### A search over crystals that contain ruthenium for a set longitudinal speed of sound

The task is to find, among 10 crystals that contain ruthenium, a crystal whose longitudinal speed of sound is 8.4 km/s. A deviation of 0.1 km/s is allowed. The calculations use PET-OMat-S in UPET 0.3.1, one crystal after another. The mean atomic mass is known in advance for each crystal. Here are the values.

```
candidate   structure  mean atomic mass (u)
RhRu3N          Pm-3m                    84
RuB2             Fddd                    41
Al2NiRu        P4/mmm                    53
Al4Co2RhRu     I4/mmm                    54
ZnRu3N          Pm-3m                    77
Ag2Ir3Ru5        Cmmm                   130
RuWO5            Pmma                    52
FeRu5Sn6         C2/m                   106
Ti2CuRu          P4mm                    65
Co5Ru3          P-6m2                    75
```

Among crystals that contain ruthenium, a higher mean atomic mass mostly goes with a lower longitudinal speed of sound. This is known from earlier results, and it guides our choice. Start with RhRu3N. Its longitudinal speed of sound is 6.5 km/s. The value is below the target. The next candidate should have a lower mean atomic mass. We take RuWO5, whose mean atomic mass is 52 u. The result is 7.2 km/s. We are too low. A crystal with a lower mean atomic mass should help. RuB2 has 41 u and gives 8.4 km/s. So this is the crystal we wanted. The search took three runs.